Picking a crystal from crystals that contain niobium by its shear modulus

Among 8 crystals that contain niobium, the search looks for one whose shear modulus comes to 203 GPa, give or take 6 GPa, calculating candidates one by one with PET-MAD-S 1.6 in UPET 0.3.1. For every candidate, the volume per atom is known from previous calculations, as the following table shows.

```
candidate    structure  volume per atom (Å³)
Zr2Ta3NbSn2         Pm                 19.71
TaNbW2Si8          P-1                 13.86
Zr3Nb3C2N4        P4mm                 11.75
Ti2NbRu4Mo        Pmmm                 14.95
HfNbCN           P-6m2                 13.48
TaNbN2              Pc                 10.84
NbMoN2           P-31m                 10.42
TaNb4N5             Cm                 10.90
```

In earlier calculations on crystals that contain niobium, a larger volume per atom has mostly been accompanied by a lower shear modulus, which gives the search a sensible direction.

The calculation begins with TaNbW2Si8 and returns 156 GPa. Being too low, the result points towards a smaller volume per atom, so TaNb4N5 is tried next. Its volume per atom is 10.90 Å³, and it yields 204 GPa. That falls inside the tolerance, so this is the crystal the search set out to find.